Minimum direct gap across crystals of three elements: finding a crystal with a set value

The task is to find, among 10 crystals of three elements, a crystal whose minimum direct gap is 0.883 eV within 0.080 eV. Each candidate is computed in turn with RPBE in Quantum ESPRESSO. Before these calculations, all structures were relaxed with a different method, PBEsol. The mean atomic mass of each candidate is already known and listed below.

| candidate | structure | mean atomic mass (u) |
|---|---|---|
| Mg2Hg3S5 | Imm2 | 81.1 |
| Mg3Te2Se | P3m1 | 67.8 |
| Mg2Hg3Se5 | Imm2 | 104.5 |
| CuTe2I | P2_1/c | 111.4 |
| Si3PbC4 | Pmm2 | 42.4 |
| Mg2Hg3Te5 | Imm2 | 128.8 |
| Ga3AlN4 | P-4m2 | 36.5 |
| Al2SbAs | Pmn2_1 | 62.7 |
| PbZrO3 | cubic perovskite | 69.3 |
| Mg3Zn2O5 | I4/mmm | 28.4 |

Earlier results for crystals of three elements show that those with a higher mean atomic mass mostly have a smaller minimum direct gap. This guides the choice of the next candidate.

The first candidate is Mg2Hg3Se5, whose minimum direct gap comes out as 0.425 eV. Too low, then. Next is Mg2Hg3S5, whose mean atomic mass of 81.1 u is lower, and it yields 0.918 eV. With this crystal the search ends after two runs.